We are given 15 crystals that contain boron and need one with a minimum direct gap of 2.3 eV, to within 0.1 eV. Candidates are calculated one by one using BLYP in SIESTA. These values were computed on structures relaxed beforehand with PBE.

The candidates, with their known mean atomic mass, are:

<table>
<tr><th>candidate</th><th>mean atomic mass (u)</th></tr>
<tr><td>GaBO3 (R-3c)</td><td>25.71</td></tr>
<tr><td>Al3BN4 (Pm)</td><td>18.47</td></tr>
<tr><td>ScIn2BN4 (Pm)</td><td>42.68</td></tr>
<tr><td>ScGa2BN4 (Pm)</td><td>31.41</td></tr>
<tr><td>In3B5N8 (C2)</td><td>31.91</td></tr>
<tr><td>Sc4InB2N7 (Cm)</td><td>29.59</td></tr>
<tr><td>ScBO3 (R-3c)</td><td>20.75</td></tr>
<tr><td>BP (zinc blende)</td><td>20.89</td></tr>
<tr><td>Sc3B5N8 (C2)</td><td>18.81</td></tr>
<tr><td>Al3B5N8 (C2)</td><td>15.44</td></tr>
<tr><td>B4P3N (R3m)</td><td>18.77</td></tr>
<tr><td>ScAl2BN4 (Pm)</td><td>20.72</td></tr>
<tr><td>AlBO3 (R-3c)</td><td>17.16</td></tr>
<tr><td>GaIn3BN5 (R3m)</td><td>49.50</td></tr>
<tr><td>FeBO3 (R-3c)</td><td>22.93</td></tr>
</table>

Since earlier results for crystals that contain boron show that a higher mean atomic mass mostly comes with a smaller minimum direct gap, the mean atomic mass serves as a guide.

To start, we take GaIn3BN5, which gives 0.3 eV.

As the value falls short of the target, the next candidate should have a lower mean atomic mass. This is ScIn2BN4, at 42.68 u, which gives 1.1 eV.

Next, a linear estimate gives a mean atomic mass of about 32.45 u, and In3B5N8, with 31.91 u, is the closest candidate left. It gives 2.3 eV.

That result matches the target of 2.3 eV, and the search stops after three runs.